# On the pressure required for a target minimum direct gap in Ti3SnPb2O9 (P4/mmm)

Calculations with PBE in GPAW serve to establish the pressure at which Ti3SnPb2O9 (P4/mmm) attains a minimum direct gap of 1.306 eV, within 0.004 eV. The available runs are restricted to the settings 0, 2, 4 and 8 GPa.

The first run, at 0 GPa, gives 1.388 eV. Because the initial run was made at the extreme setting and its value was too high, the search could continue in one direction only. At 4 GPa the value is 1.348 eV. A linear estimate from the last two runs places the target near 8.2 GPa. The closest setting available, 8 GPa, yields 1.307 eV. The value is within the tolerance of the target, so the search stops here, after three runs in total.